The question is at which biaxial strain in the (001) plane the band gap of SiGeSn2O8 (Immm) reaches 1.842 eV, within 0.030 eV. Calculations with PBE in SIESTA answer it. The structures used here come from an earlier relaxation with PBEsol. The calculations cover only the settings -2.25, -1.5, -0.75 and 0 %.

The first run, at 0 %, gives 1.256 eV. Too low a result at the end of the range leaves only one direction open. The first run gave such a result. The next run therefore uses -1.5 %. It yields 1.648 eV. By a linear estimate from the last two runs, the target lies at about -2.24 %. The next run is at -2.25 %, the closest setting. It gives 1.847 eV. This lies close enough to the target of 1.842 eV. The search stops after three runs.